Using PBE+D3(BJ) as run in GPAW 26.7.0, calculations are performed for W3MoS8 (Pmm2) at several values of the biaxial strain in the (010) plane until its minimum direct gap lies within 0.01 eV of 1.36 eV. Only the settings -1.5, -1, -0.5 and 0 % are available for the runs.

At 0 %, the first run gives a value of 1.43 eV. The search began at one of the two extreme settings, and the value obtained there was too high. This leaves only the settings on a single side as options, and −1 % was run next. It gave 1.35 eV. The value now agrees with the target of 1.36 eV within the tolerance, and the search is complete after two runs.